At what pressure does ZrWSiN (R3m) reach a Fermi velocity of 3.88 ×10⁵ m/s, to within 0.02 ×10⁵ m/s? I run LDA calculations in VASP 6.6.1 to answer that. The available runs cover 0, 5, 10, 15 and 20 GPa, with nothing in between.

At 0 GPa, the first run comes out at 3.54 ×10⁵ m/s.

A value below the target came from the very first run, which used an extreme setting. Only the settings on the opposite side are left, and 5 GPa is tried next, giving 3.67 ×10⁵ m/s.

A straight line through the last two results points to about 13.1 GPa. I run 15 GPa, the closest setting available, and it gives 3.89 ×10⁵ m/s.

This lies within the tolerance, so I stop the search.